Among 11 sheets that contain hafnium, we look for one with an ionisation energy of 5.66 eV, to within 0.04 eV. Candidates are calculated one after another with PBEsol in GPAW.

For each candidate, the mean nearest-neighbour distance is already available from previous calculations:

```
candidate   mean nearest-neighbour distance (Å)
ZrHfP2Cl2                                  2.55
Zr3HfSe6S2                                 2.61
ZrHfO4                                     2.10
ZrHf2SeS5                                  2.55
HfSn2S6                                    2.56
Hf3SnSe7S                                  2.62
Hf2SnSe3S3                                 2.58
HfSnS4                                     2.54
Hf4SeS7                                    2.54
ZrHfSeS3                                   2.55
Hf3SnS8                                    2.54
```

Among sheets that contain hafnium, a larger mean nearest-neighbour distance has mostly gone with a lower ionisation energy in earlier results. The search uses this as a guide. We start with HfSnS4. The result is 6.52 eV. Too high, so a larger mean nearest-neighbour distance is chosen: Zr3HfSe6S2, at 2.61 Å. Result: 5.64 eV. The tolerance is met, and the search ends with this crystal.